Which of 11 crystals that contain carbon comes to an effective electron mass of 0.37 mₑ, within 0.06 mₑ? Calculations with r2SCAN in VASP, made one candidate at a time, answer this. The minimum direct gap of each candidate is known from earlier calculations and is listed in the following table.

```
candidate      structure  minimum direct gap (eV)
Na2ScPCO7         P2_1/m                      5.0
CaMgC2O6             R-3                      6.2
CdCN2               R-3m                      2.8
Li4GeCO6              C2                      5.1
Si7SnC8            F-43m                      1.7
ZrSi5Ge2C4            R3                      1.1
Al2CO              P-4m2                      1.8
Na2PtC2            P-3m1                      0.5
Si3CO8                P1                      6.7
CuAgC4N6            Amm2                      2.7
Be2C        antifluorite                      4.6
```

In earlier results for crystals that contain carbon, those with a larger minimum direct gap mostly had a larger effective electron mass. I relied on this when choosing the next candidate. I began with Al2CO, which gave 0.28 mₑ. As the result was below the target, the next candidate needed a larger minimum direct gap. CuAgC4N6, with 2.7 eV, gave 0.41 mₑ. That places the crystal within the tolerance, and the search among the candidates ended there.